Matching a wanted ionisation energy within films that contain strontium

This search runs through 10 films that contain strontium one by one. It stops at an ionisation energy of 6.7 eV, within 0.1 eV. All calculations use PBE in Quantum ESPRESSO. Earlier calculations give the band gap of each candidate:

| candidate | crystal structure | film | band gap (eV) |
|---|---|---|---|
| BaSrF4(11-20) | R-3m | 4.3 Å | 5.7 |
| SrH2(111) | fluorite | 13.5 Å | 1.4 |
| SrCo2SeC(100) | I4mm | 3.6 Å | 0.4 |
| Sr2SO(11-20) | R-3m | 7.9 Å | 2.2 |
| SrCa2H2F4(110) | – | 10 Å, H at the surface | 4.5 |
| SrF2(111) | fluorite | 6.8 Å | 6.3 |
| SrCd2Sb2(11-20) | P-3m1 | 9.6 Å | 0.6 |
| SrZn2N2(11-20) | P-3m1 | 3.6 Å | 0.5 |
| SrAuBi(11-20) | P6_3/mmc | 4.9 Å | 0.7 |
| SrZrO3(100) | Pnma | 11.8 Å | 3.6 |

Earlier results cover films that contain strontium. In these, the ionisation energy is mostly higher where the band gap is larger. The search uses this as a guide. The search starts with SrF2(111). The result is 7.7 eV. The result is too high. Next is SrCa2H2F4(110), with a smaller band gap (4.5 eV). It gives 5.8 eV. Fitting a straight line to the last two points gives a band gap of about 5.4 eV. BaSrF4(11-20), at 5.7 eV, is the nearest match left. It yields 6.9 eV. The target of 6.7 eV was not reached. The results point to a band gap between 4.5 eV and 5.7 eV for the wanted crystal. This follows from the rule that guided the search. No untried candidate has a band gap in that window. The best result was 6.9 eV, for BaSrF4(11-20).